A screen of crystals that contain gallium for a given minimum direct gap

The question here is which of the 10 crystals that contain gallium comes to a minimum direct gap of 2.1 eV, to within 0.1 eV. Calculations are done one candidate at a time, with r2SCAN+D3(BJ) in GPAW. The crystal structures had been relaxed beforehand with r2SCAN, not with the method used for these calculations. For reference, the mean atomic mass of every candidate is given below.

| candidate | mean atomic mass (u) |
|---|---|
| Ga2O3 (R-3c) | 37.5 |
| Ga2SeS2 (Imm2) | 56.5 |
| Ga5InAs6 (P3m1) | 76.1 |
| Ga5InP6 (P3m1) | 54.1 |
| AlGa2Sb3 (P3m1) | 88.6 |
| Ga6AsP5 (Cm) | 54.0 |
| Ga3AsP2 (Cm) | 57.7 |
| AlGa2N3 (R3) | 34.7 |
| Ga3AsP2 (P3m1) | 57.7 |
| Al2GaAsP2 (I-4m2) | 43.4 |

The choice was guided by earlier results for crystals that contain gallium: where the mean atomic mass is higher, the minimum direct gap is mostly smaller. The first candidate is Ga5InAs6, with a minimum direct gap of 0.5 eV. Too low. Moving to a lower mean atomic mass, the search takes Ga5InP6, at 54.1 u, which returns 1.5 eV. On a linear estimate the target corresponds to a mean atomic mass of about 40.9 u. Among those left, Al2GaAsP2 lies closest with 43.4 u. Its result is 2.1 eV. This crystal is therefore the one sought, and the search ends here.